# Finding the thickness of a film with (010) faces that gives Al4RuMo (Cmmm) the wanted density of states near the Fermi level

The question here is at which thickness of a film with (010) faces the density of states near the Fermi level of Al4RuMo (Cmmm) reaches 0.155 states/eV per atom, within 0.020 states/eV per atom. Calculations with vdW-DF-cx in SIESTA 5.4.2 are used to answer it. The calculations were performed on crystal structures previously relaxed with PBEsol. Calculations can be run only at the following settings: 4.2, 8.5, 12.7 and 16.9 Å.

We start at 8.5 Å, which gives 0.275 states/eV per atom.

That is above the target, but one point does not tell which way to go. A run at 16.9 Å gives 0.632 states/eV per atom.

That step was in the wrong direction. We turn around and run at 4.2 Å, which gives 0.164 states/eV per atom.

This meets the tolerance, and no further runs are needed.

The table below lists every run described above, in the order in which they were carried out.

```
thickness (Å)  DOS within 0.2 eV of the Fermi level (states/eV per atom)
8.5                                                                0.275
16.9                                                               0.632
4.2                                                                0.164
```